We want to find the share of Sb replaced by As at which the lattice parameter a of Al3GaSb4 (P-43m) comes to 5.79 Å, to within 0.03 Å, and use r2SCAN calculations in VASP for this purpose. It is worth keeping in mind that the runs are limited to a fixed set of settings, namely 0, 25, 50, 75 and 100 %.

A first calculation at 100 % yields 5.67 Å. Since the first run, made at the end of the range, gave a value that was too low, every setting that could raise it lies on the same side. We take 50 % next and find 5.93 Å. A straight line through the last two runs reaches the target at about 77 %. The nearest setting available is 75 %, which gives 5.80 Å. This is within the tolerance of the target, so the search ends here.